We searched for the pressure that brought the minimum direct gap of SiCO4 (Cmmm) to 1.99 eV, to within 0.03 eV, using PBE+D3(BJ) calculations in PySCF. Only a fixed set of settings was available for the simulations: 0, 2, 4 and 8 GPa.

At 2 GPa, the starting point, the result was 2.31 eV.
That was too high, and a single run could not show which way to go, so a second run followed at 8 GPa. It gave 1.97 eV.
That was close enough to 1.99 eV, and the search ended after two runs.